The question addressed here is what share of Al replaced by Ga gives Al2AsP (R3m) a mean nearest-neighbour distance of 2.396 Å, to within 0.002 Å. Each step is a calculation with GFN1-xTB, carried out in tblite 0.8.0. The available settings are limited to 0, 25, 50, 75 and 100 %.

A first calculation at 0 % returns 2.385 Å. An undershoot at the very first run, which used the outermost setting, leaves a single direction open. Moving one step in that direction, to 25 %, gives 2.390 Å. Drawing a straight line through the last two results puts the target near 55 %. At 50 %, the nearest setting available, the value is 2.396 Å. The setting 50 % gives 2.396 Å, which is close enough to 2.396 Å. This concludes the search, after three runs.

For reference, the runs are summarised below in the order in which they were performed.

```
share replaced (%)  mean nearest-neighbour distance (Å)
0                                                 2.385
25                                                2.390
50                                                2.396
```